Target density: a search across crystals that contain tin

This section describes how I searched 11 crystals that contain tin for a density of 6.5 g/cm³ (within 0.1 g/cm³), computing the density for each candidate in turn with PBEsol in GPAW.

The mean atomic mass of each candidate is already known and is listed in the following table.

```
candidate,mean atomic mass (u)
SiSnPbC (Pmn2_1),91.50
TiSnO3 (I4/m),42.91
HfSnSe4 (P-4m2),102.18
CsSnBr2Cl (P4/mmm),89.38
In2SnTe4 (I-4m2),122.68
SnPb3Te4 (Pm-3m),156.34
HfAl2Cu2SnO8 (Imm2),43.30
BaSrHfSnO6 (P2/m),61.81
Si4GeSnC4 (P3m1),35.17
CuAg5Sn2 (Pmm2),105.04
Si3Sn3N8 (P-6),39.46
```

To choose among the candidates, I relied on earlier results for crystals that contain tin: in these, the density is mostly higher where the mean atomic mass is higher.

The first candidate is BaSrHfSnO6, whose density comes out as 7.4 g/cm³.

Since the result exceeds the target, the next candidate has a lower mean atomic mass. I took TiSnO3 (42.91 u) and obtained 5.1 g/cm³.

From a linear estimate based on the last two results, the target corresponds to a mean atomic mass near 54.41 u. The closest remaining candidate is HfAl2Cu2SnO8, with 43.30 u. Its result is 6.5 g/cm³.

The search therefore ends here, with this crystal as the one sought.